### Screening crystals of space group Pmn2_1 for a given minimum direct gap

The task is to pick out, from 10 crystals of space group Pmn2_1, a crystal whose minimum direct gap is 0.9 eV within 0.1 eV. Candidates are run one after another with PBE+D3(BJ) in Quantum ESPRESSO. The candidates and their formation energies, known from earlier runs:

| candidate | formation energy (eV/atom) |
|---|---|
| SnO | -1.22 |
| Al2PCl | -0.58 |
| Sb4Te3Se3 | -0.16 |
| Sn2BrN | -0.27 |
| CuSbBr2F2 | -1.15 |
| Sb2S2IBr | -0.58 |
| In2PBr | -0.33 |
| HgSO4 | -1.06 |
| AgSbBr2F2 | -1.28 |
| In2NCl | -0.18 |

In earlier results for crystals of space group Pmn2_1, a smaller minimum direct gap was mostly found together with a higher formation energy. This steers the choice.

For SnO, taken first, the calculated minimum direct gap is 1.9 eV.

That is above the target. Moved to a higher formation energy with Al2PCl, at -0.58 eV/atom. Result: 1.8 eV.

The value is too high, so the next pick has a higher formation energy. Sb4Te3Se3, with -0.16 eV/atom, gives 0.4 eV.

Linear estimate from the last two results: target near a formation energy of -0.31 eV/atom. Closest remaining candidate is In2PBr (-0.33 eV/atom). Result: 0.9 eV.

This is the crystal sought (target 0.9 eV). Search stopped after four runs.